Which of 11 crystals that contain aluminium has a band gap of 7.76 eV, within 0.10 eV? The band gap is calculated with LDA in CP2K, one candidate at a time. All structures were first relaxed with r2SCAN. The calculations here used those structures. For all candidates, the mean atomic mass is known in advance. It is given below.

```
candidate,mean atomic mass (u)
Al6MoO12 (R-3),23.68
AlGa2In2N5 (I-4m2),46.61
Al6AsP5 (Cm),32.64
Mn2AlGaPb2 (P4mm),103.50
AlGaIn2P4 (Cm),56.28
Al2GaInN4 (Cm),36.82
Mg4ScAlO7 (P6_3/mmc),21.63
AlF3 (R-3c),20.99
Y3Al3Ga2N8 (Pm),37.45
AlGaIn4N6 (Cm),53.34
ZrAl3 (I4/mmm),43.04
```

Earlier results for crystals that contain aluminium show that those with a higher mean atomic mass mostly have a smaller band gap. This guides the choice of candidate.

For Mn2AlGaPb2, the first candidate, the band gap is 0.00 eV. The value falls short of the target. A lower mean atomic mass is called for. AlF3 has 20.99 u and gives 7.74 eV. This crystal meets the target of 7.76 eV. No more candidates need testing.